**Which of the crystals of space group P4/nmm that contain lead has the wanted maximum zone-centre phonon frequency without LO shift**

Problem: find a crystal among 8 crystals of space group P4/nmm that contain lead with a maximum zone-centre phonon frequency without LO shift of 283.93 cm⁻¹, within 6.00 cm⁻¹. Method: calculate the maximum zone-centre phonon frequency without LO shift with SevenNet-l3i5 in SevenNet, candidate by candidate.

We begin from earlier calculations, which give the following mean nearest-neighbour distance for the candidates.

```
candidate  mean nearest-neighbour distance (Å)
MnAlPb                                    2.63
AuPbOF                                    2.56
LiPbOF                                    2.27
AgPbOF                                    2.52
PbClF                                     2.75
NaAlPb                                    3.06
CdPtPb                                    2.88
ZnPbPF                                    2.52
```

In crystals of space group P4/nmm that contain lead, as earlier results show, the maximum zone-centre phonon frequency without LO shift is mostly lower where the mean nearest-neighbour distance is larger. This points to which candidate to take.

First, AuPbOF is calculated. The result is 339.94 cm⁻¹. To bring the value down, we pick a crystal whose mean nearest-neighbour distance is larger: PbClF, at 2.75 Å. The result is 260.75 cm⁻¹. From a straight line through the two latest results, we expect the target near a mean nearest-neighbour distance of 2.69 Å. The nearest remaining candidate is MnAlPb, with 2.63 Å, which gives 285.91 cm⁻¹. No further crystals need to be checked, since this one is within the tolerance of the target.